Which of 12 antimony-doped crystals has a substitution energy of 4.0 eV, within 0.2 eV? The substitution energy is calculated for one candidate at a time, with r2SCAN+rVV10 in the unnamed plane-wave code.

The table below lists the change in volume per atom of every candidate, taken from earlier calculations.

```json
[
  {"candidate": "Al4SeC2S", "crystal structure": "I-4", "defect": "Sb-doped, cell of 64 atoms", "change in volume (%)": 1.0},
  {"candidate": "TiSn3S8", "crystal structure": "R-3m", "defect": "Sb-doped, cell of 48 atoms", "change in volume (%)": 0.1},
  {"candidate": "SnPb5Te4S2", "crystal structure": "Pm", "defect": "Sb-doped, cell of 24 atoms", "change in volume (%)": -0.7},
  {"candidate": "Mg3Pb4Se4S3", "crystal structure": "R3m", "defect": "Sb-doped, cell of 42 atoms", "change in volume (%)": 0.6},
  {"candidate": "Ge2As2Te5", "crystal structure": "P-3m1", "defect": "Sb-doped, cell of 36 atoms", "change in volume (%)": 0.7},
  {"candidate": "NbWS4", "crystal structure": "P-6m2", "defect": "Sb-doped, cell of 24 atoms", "change in volume (%)": 2.6},
  {"candidate": "BeS", "crystal structure": "zinc blende", "defect": "Sb-doped, cell of 54 atoms", "change in volume (%)": 1.9},
  {"candidate": "GeSnBi4Te8", "crystal structure": "C2/m", "defect": "Sb-doped, cell of 28 atoms", "change in volume (%)": -1.5},
  {"candidate": "Al4C3", "crystal structure": "R-3m", "defect": "Sb-doped, cell of 63 atoms", "change in volume (%)": 3.9},
  {"candidate": "PdSeS", "crystal structure": "P2_1/c", "defect": "Sb-doped, cell of 24 atoms", "change in volume (%)": -2.4},
  {"candidate": "Li7Pb2", "crystal structure": "Cmmm", "defect": "Sb-doped, cell of 36 atoms", "change in volume (%)": -0.5},
  {"candidate": "CoSn2", "crystal structure": "I4/mcm", "defect": "Sb-doped, cell of 24 atoms", "change in volume (%)": 0.1}
]
```

The choice is guided by earlier results for antimony-doped crystals, which show that those with a larger change in volume per atom mostly have a higher substitution energy.

The first candidate is Sb-doped Ge2As2Te5, and its substitution energy comes out as 0.4 eV. The value is below the target, which points to a larger change in volume per atom. Accordingly, Sb-doped Al4C3 (change in volume per atom 3.9 %) is calculated and gives 6.5 eV. A linear estimate from the last two results suggests a change in volume per atom of about 2.6 %. The closest remaining candidate is Sb-doped NbWS4, at 2.6 %, which yields 5.1 eV. According to a straight line through the last two points, the target lies at a change in volume per atom of about 1.6 %. The remaining candidate closest to this is Sb-doped BeS (1.9 %), giving 5.2 eV. For Sb-doped BeS, the value moved away from the target, contrary to the rule of thumb. Evidently the change in volume per atom does not decide the outcome alone, and the search goes on. Since the value lies above the target, Sb-doped Al4SeC2S follows, with its smaller change in volume per atom of 1.0 %. It yields 3.9 eV. This agrees with the target of 4.0 eV within the tolerance, which identifies the crystal sought after five runs.